## Finding the pressure that gives TaCr2WP4 (Amm2) a target density

We look for the pressure at which TaCr2WP4 (Amm2) has a density of 9.053 g/cm³, within 0.020 g/cm³, using rev-vdW-DF2 calculations in CP2K. Calculations are available only at the following settings: 0, 3, 6 and 9 GPa.

The first run, at 0 GPa, gives 8.919 g/cm³. So far the result is too low. It is known that pressure raises the density. The search therefore continues with 3 GPa and obtains 9.050 g/cm³. That falls within the tolerance, which ends the search. It took two runs in total.